Goal: an entropy at 298 K of 45.0 J/(K·mol of atoms) for KBr (rock salt), within 0.4 J/(K·mol of atoms), by adjusting the pressure. Calculations: PBEsol, Quantum ESPRESSO. The only settings available for runs are 0, 1.5, 3 and 6 GPa.

The first run, at 3 GPa, gives 43.1 J/(K·mol of atoms). That is too low, and one run does not show which way to go, so I tried 1.5 GPa. It gives 45.0 J/(K·mol of atoms). This lies within the tolerance, which ends the search after two runs.